To locate the pressure giving a band gap of 0.69 eV (within 0.01 eV) for Lu2Ge2O5 (P-3m1), a series of PBE calculations was run in Quantum ESPRESSO 7.5. The grid of settings comprised 0, 2, 4 and 8 GPa only.

The search began at 0 GPa, where the value was 0.81 eV.

The starting run was made at the end of the available range, and its value was too high. Only settings on one side were left, and 2 GPa was tried next. It gave 0.74 eV.

A straight line through the last two runs reached the target at about 3.4 GPa. The nearest available setting was 4 GPa, which gave 0.69 eV.

This lay close enough to the target of 0.69 eV, and the search stopped after three runs.